Which of these 8 point defects in crystals that contain rhenium comes to a defect formation energy of 2.669 eV within 0.200 eV? Candidates are taken one at a time, with rev-vdW-DF2 calculations in VASP 6.6.1.

The maximum shift of a host atom of each candidate is known from earlier calculations:

<table>
<tr><th>candidate</th><th>crystal structure</th><th>defect</th><th>max. shift of a host atom (Å)</th></tr>
<tr><td>ReMoSn2S8</td><td>Pmm2</td><td>S interstitial, cell of 25 atoms</td><td>2.65</td></tr>
<tr><td>VReMo2S8</td><td>Pmm2</td><td>Mo-on-S antisite (next to 2 Mo and 1 Re), cell of 24 atoms</td><td>0.26</td></tr>
<tr><td>TaReMo2S8</td><td>Pmm2</td><td>S vacancy (site 2 of 4), cell of 23 atoms</td><td>0.05</td></tr>
<tr><td>ReWMo2S8</td><td>Pmm2</td><td>S vacancy (next to 1 Mo and 2 W), cell of 23 atoms</td><td>0.05</td></tr>
<tr><td>ReNCl4</td><td>I4</td><td>Cl vacancy, cell of 23 atoms</td><td>0.34</td></tr>
<tr><td>NbReW2S8</td><td>Pmm2</td><td>Re-on-S antisite (site 3 of 4), cell of 24 atoms</td><td>0.20</td></tr>
<tr><td>Ag2ReCl6</td><td>R-3</td><td>Re vacancy, cell of 35 atoms</td><td>1.18</td></tr>
<tr><td>ReMo3S8</td><td>Pmm2</td><td>Mo vacancy (site 3 of 3), cell of 23 atoms</td><td>0.05</td></tr>
</table>

As a guide: in earlier results for point defects in crystals that contain rhenium, a larger maximum shift of a host atom usually came with a lower defect formation energy.

The calculation for the Cl vacancy in ReNCl4, the first candidate, gives 1.607 eV.

Below target, hence a candidate with a smaller maximum shift of a host atom: the S vacancy in TaReMo2S8, with 0.05 Å, giving 3.259 eV.

Linear estimate from the last two results: a maximum shift of a host atom of about 0.15 Å. The closest remaining candidate is the Re-on-S antisite in NbReW2S8, at 0.20 Å, which gives 5.621 eV.

Against expectation, the Re-on-S antisite in NbReW2S8 lands further from the target. Maximum shift of a host atom is evidently not the only factor, and the search continues. Since that is too high, the Mo-on-S antisite in VReMo2S8 is run next for its larger maximum shift of a host atom (0.26 Å). It gives 2.756 eV.

This crystal is the one sought, and the search ends.